Goal: find which of 11 crystals of space group C2/c comes to a formation energy of −2.933 eV/atom, within 0.080 eV/atom. I ran SevenNet-0 in SevenNet, one candidate after another. The candidates, with their known mean atomic mass:

| candidate | mean atomic mass (u) |
|---|---|
| Li2PbO2 | 50.62 |
| CuSi2SnO6 | 33.44 |
| Zr2CN | 52.12 |
| Pb2TeO5 | 77.75 |
| Sr2TeO5 | 47.85 |
| Ca2InPd2 | 81.56 |
| TaAlO4 | 45.32 |
| GaAuO3 | 62.94 |
| AlAuO3 | 54.39 |
| InAuO3 | 71.96 |
| LuTaO4 | 69.99 |

I chose the next candidate using a trend from earlier results for crystals of space group C2/c: where the mean atomic mass is higher, the formation energy is mostly higher as well.

I started with Li2PbO2, which gives −1.449 eV/atom. That is too high, so next is a crystal with a lower mean atomic mass: TaAlO4, with 45.32 u. It gives −2.878 eV/atom. TaAlO4, at −2.878 eV/atom, meets the target.